Which of 11 crystals that contain molybdenum has a mean nearest-neighbour distance of 1.8411 Å, within 0.0300 Å? Calculations in UPET 0.3.1 with PET-MAD-S 1.6 answer this, one candidate after another. For every candidate, the mean atomic mass is known beforehand. The following table gives it.

| candidate | mean atomic mass (u) |
|---|---|
| NbMo2 (I4/mmm) | 94.9 |
| MoP (WC type) | 63.5 |
| AlW3Mo4 (P2) | 120.3 |
| WMoO6 (Pmma) | 47.0 |
| NaMoC3 (cubic perovskite) | 31.0 |
| MoSi2 (I4/mmm) | 50.7 |
| W2MoS3O6 (Cmmm) | 54.7 |
| WMoSiC (P3m1) | 80.0 |
| Ta2Nb2Mo2C3 (C2/m) | 86.2 |
| WMoSi4 (P4/mmm) | 65.4 |
| KAlMo2O8 (P-3m1) | 32.2 |

Among crystals that contain molybdenum, a higher mean atomic mass mostly goes with a larger mean nearest-neighbour distance. Earlier results show this. We use it to choose the next candidate.

The first candidate is NbMo2. Its mean nearest-neighbour distance comes out at 2.7464 Å. Since the result is too high, the next candidate has a lower mean atomic mass. It is KAlMo2O8, whose mean atomic mass is 32.2 u. The calculation gives 1.8568 Å. KAlMo2O8 gives 1.8568 Å, which is close enough to 1.8411 Å. The search took two runs.